PdPtSi2 (Pmn2_1): adjusting the strain along [100] under uniaxial stress to reach a given mean nearest-neighbour distance

We want to know the strain along [100] under uniaxial stress for which the mean nearest-neighbour distance of PdPtSi2 (Pmn2_1) comes to 2.428 Å within 0.001 Å. Calculations with PET-OMAD-S, carried out in UPET 0.3.1, will tell us. Keep in mind that runs are available only at -4.5, -3, -1.5 and 0 %, so the answer has to be one of these values.

Our first run is at 0 %, and it comes out at 2.423 Å.
Run one took an extreme setting and fell short. Settings on one side are all that is left. Trying -1.5 % gives 2.426 Å.
A straight line through the last two runs reaches the target at about -2.5 %. The nearest available setting is -3 %, and it gives 2.431 Å.
Since -3 % and -1.5 % are neighbouring settings and neither of their results comes within the tolerance of the target, there is nothing left to try, even though the target of 2.428 Å lies between them. We therefore record -1.5 %, with 2.426 Å, as the closest setting, and note that linear interpolation puts the target at about -2.1 %.